This section looks for the biaxial strain in its plane at which the film height of BiSb3Te2Se4 (single layer) comes to 7.112 Å (to within 0.010 Å). The calculations use PET-MAD-S 1.6 in UPET. A run may be requested at -1.6, -0.8, 0, +0.8 and +1.6 %, but not at any other setting.

A first calculation at 0 % yields 7.156 Å. Too high, then. Since one run alone does not indicate the direction, we make a second at +0.8 % and obtain 7.108 Å. That is close enough to the target to count, and the search ends here. Between the runs, the value should equal 7.112 Å exactly at about +0.733 %, by interpolation.